## Determination of the biaxial strain in the (010) plane at which SnO2 (Pbcn) attains a specified in-plane stress

Calculations with rigid-ion Morse, carried out in LAMMPS 22 Jul 2025, were used to determine the biaxial strain in the (010) plane at which the in-plane stress of SnO2 (Pbcn) equals 7.7 GPa within 0.8 GPa. Results exist for the settings -2, -1, +1 and +2 % only. Intermediate settings were not computed.

At -2 %, the initial calculation yields -7.8 GPa. As more stretching needs more tensile stress, and the value obtained so far was too low, the search continued with -1 %. The result was -3.8 GPa. From the last two points, a linear estimate puts the target at roughly +1.9 %. The nearest setting is +2 %, where the result is 7.2 GPa. With 7.2 GPa at +2 %, the target of 7.7 GPa is met. In total, three runs were required.